### Finding the biaxial strain in the (001) plane that gives AlBN2 (P-4m2) the required mean nearest-neighbour distance

Target: a mean nearest-neighbour distance of 1.7305 Å for AlBN2 (P-4m2), within 0.0020 Å. Setting varied: biaxial strain in the (001) plane. Method: PBEsol in Quantum ESPRESSO 7.5. Only the settings 0, +1.5, +3 and +4.5 % can be used here, so any value in between has to be judged from these runs.

A first calculation at 0 % returns 1.6928 Å. The current value is too low, and stretching a crystal usually moves its atoms apart. This points to +1.5 % as the next setting. The run gives 1.7053 Å. A linear estimate from the last two runs puts the target near +4.5 %. We run at +4.5 %, the closest available setting, and get 1.7301 Å. This is acceptably close to the target of 1.7305 Å, so the search is complete.